Locating a required electron affinity among films that contain zinc

This experiment searches 8 films that contain zinc for an electron affinity of 4.6 eV, with a tolerance of 0.1 eV. The electron affinity of each candidate is obtained separately with PBE in GPAW. The table below lists the mean nearest-neighbour distance of each candidate, taken from earlier calculations.

\begin{tabular}{lrrr}
\hline
candidate & crystal structure & film & mean nearest-neighbour distance (Å) \\
\hline
Zn2CdSeS2(100) & Imm2 & 4.0 Å & 2.32 \\
ZnPbSeS(10-10) & P6\_3mc & 10.2 Å & 2.52 \\
Zn3Se2O(10-10) & – & 10 Å, O at the surface & 2.22 \\
ZnP2O6(001) & C2/c & 9.5 Å & 1.59 \\
ZnCdTeSe(11-20) & R3m & 6.6 Å & 2.53 \\
K4ZnP2(11-20) & R-3m & 14.1 Å & 2.80 \\
Zn2CdO3(010) & Imm2 & 5.1 Å & 1.94 \\
ZnHgS2(11-20) & R3m & 4.0 Å & 2.34 \\
\hline
\end{tabular}

For films that contain zinc, previous results show that the electron affinity is mostly smaller where the mean nearest-neighbour distance is larger. The next candidate is chosen with this in mind.

The search starts with Zn2CdO3(010), which gives 4.8 eV. Above target. Next: Zn3Se2O(10-10), larger mean nearest-neighbour distance (2.22 Å). Result: 4.6 eV. That identifies the crystal in question, and the search stops here.